Goal: find among 12 crystals that contain calcium a crystal whose maximum zone-centre phonon frequency without LO shift is 830.70 cm⁻¹, within 20.00 cm⁻¹. Each candidate was calculated separately with SevenNet-l3i5 in SevenNet 0.13.0.

From earlier calculations we had the following values of bulk modulus for the candidates.

| candidate | structure | bulk modulus (GPa) |
|---|---|---|
| Ca2In2O5 | C2/c | 101.31 |
| Na3CaLaSe4 | P-43m | 36.63 |
| CaZnCd2O4 | P3m1 | 93.73 |
| Ca3MgO | Pm-3m | 30.92 |
| Ca5Te4O | I4/mmm | 34.15 |
| BaCa4Si3 | P4/mmm | 37.73 |
| CaYAsS | P4/mmm | 62.46 |
| BaCa2As2 | Cmc2_1 | 34.41 |
| Ca2ZrHfO6 | P4/mmm | 162.98 |
| SrCa2F6 | P-3m1 | 75.98 |
| SrCa3O4 | R-3m | 96.45 |
| SrCaNb2O6 | Imm2 | 164.16 |

We used a trend from earlier results for crystals that contain calcium: those with a higher bulk modulus mostly have a higher maximum zone-centre phonon frequency without LO shift.

A first calculation for BaCa4Si3 gave 331.14 cm⁻¹.

This was too low, so a crystal with a higher bulk modulus came next: Ca2ZrHfO6, whose bulk modulus is 162.98 GPa. It gave 839.15 cm⁻¹.

The result was within the tolerance, and the search ended with this crystal.